At which biaxial strain in the (0001) plane does the density of LaSb5O12 (R-3m) come to 6.25 g/cm³, to within 0.02 g/cm³? Calculations with PBEsol in VASP 6.6.1 are used to find out. Settings other than -2.4, -1.2, 0, +1.2 and +2.4 % cannot be run.

A first calculation at 0 % yields 6.15 g/cm³.
The current result is too low. Since stretching a crystal usually lowers its density, the next run uses −2.4 %, on the side this indicates. It gives 6.34 g/cm³.
A straight line through the last two points meets the target at about −1.3 %, so the next run is at −1.2 %, the nearest available setting. It gives 6.24 g/cm³.
The deviation from the target is within the tolerance, which ends the search.

The following table lists all runs in chronological order.

| strain (%) | density (g/cm³) |
|---|---|
| 0 | 6.15 |
| −2.4 | 6.34 |
| −1.2 | 6.24 |